The question was which biaxial strain in the (001) plane gave ZrHfO4 (Pc) an effective hole mass of 2.02 mₑ, within 0.01 mₑ. It was answered with calculations using r2SCAN in VASP. Runs were possible only at the following settings: -1.5, -1, -0.5 and 0 %.

Starting at 0 %, the calculated value was 1.91 mₑ. A value that was too low came from the first run, which had used the setting at the end of the range. The search therefore continued with −1 % on the only side left, and this run gave 1.97 mₑ. Following a straight line through the last two points, the target was expected at about −1.83 %. The next run, at −1.5 %, gave 2.02 mₑ. This value was accepted as within the tolerance, which ended the search.